Search among crystals of two elements by effective electron mass

Among 9 crystals of two elements, the aim is an effective electron mass of 0.73 mₑ within 0.02 mₑ. Candidates are calculated one after another with rVV10 in the unnamed plane-wave code. From earlier calculations, the band gap of every candidate is already known, as listed below.

```
candidate         band gap (eV)
NiO2 (CdI2 type)            0.7
HfS2 (CdI2 type)            1.0
ThS3 (P2_1/m)               1.8
BiI (C2/m)                  0.4
WSe2 (P6_3/mmc)             0.9
HgI2 (P4_2/nmc)             0.8
MgI2 (P4_2/nmc)             2.9
CO2 (Cmce)                  6.2
SnSe (Cmcm)                 0.5
```

Earlier results for crystals of two elements show that those with a larger band gap mostly also have a larger effective electron mass. This guides the choice of candidates.

The search begins with HgI2, which gives 0.15 mₑ. This is too low, so a crystal with a larger band gap comes next: CO2, whose band gap is 6.2 eV. It gives 0.71 mₑ. The target of 0.73 mₑ is met within the tolerance by this crystal, and no further candidates are needed.